CoNiSi2 (P2_1): volume per atom against strain along [100] under uniaxial stress

Goal: the strain along [100] under uniaxial stress where CoNiSi2 (P2_1)'s volume per atom comes to 10.79 Å³, within 0.01 Å³. Calculations are done with PBEsol in VASP. Runs are possible only at -3, -2, -1 and 0 %.

The first run is at -3 %. It gives 10.67 Å³. At this point the value is too low. The next setting follows from a known fact: stretching a crystal usually gives it more volume. So we take -1 %. This gives 10.75 Å³. Draw a straight line through the last two results. It meets the target near 0.0 %. So the next run is at 0 %, which gives 10.79 Å³. The value lies within the tolerance, so we stop.